### Finding a crystal with a given minimum direct gap among crystals that contain magnesium

Among 15 crystals that contain magnesium, we look for a minimum direct gap of 1.33 eV with a tolerance of 0.09 eV. The minimum direct gap of each candidate is calculated with PBEsol in VASP, one at a time.

Earlier calculations give the formation energy of each candidate, as listed below.

```
candidate             structure  formation energy (eV/atom)
MgSnO3                     P4mm                     −1.8293
MgSiN2                     P3m1                     −0.9608
MgGaInTe4                   I-4                     −0.4359
Mg2ZnCdSe4                   Pm                     −0.8992
Mg4Te3Se                  P-43m                     −0.9078
Mg3Pb3Se2S4                  Cm                     −0.9105
BaSrMgO3                   Imm2                     −2.5329
MgTiBi2S6                    R3                     −0.8395
Mg4CI4                   I4/mmm                     −0.4114
LiMgF3         cubic perovskite                     −3.1220
K2MgTiO4                   Pmm2                     −2.2753
Mg2BeCd2HgSe6                Pm                     −0.7149
Mg3Se2S                   P-3m1                     −1.3299
Ca2MgTe3                     Cc                     −1.1531
Sr2MgTeO6                  C2/m                     −2.4392
```

For crystals that contain magnesium, earlier results give a useful rule: when the formation energy is higher, the minimum direct gap is mostly smaller. The choice below follows this rule.

1. We start with BaSrMgO3, which gives 1.53 eV.
2. Too high. Following the rule of thumb, we pick Sr2MgTeO6, with a higher formation energy of −2.4392 eV/atom. The result is 2.66 eV.
3. For Sr2MgTeO6, the value went the wrong way, contrary to the rule of thumb. This shows that the formation energy is not the only factor. We continue. To lower the result, we choose a higher formation energy. The candidate MgSnO3 (−1.8293 eV/atom) gives 1.36 eV.

This result is within the tolerance, so this is the crystal being sought.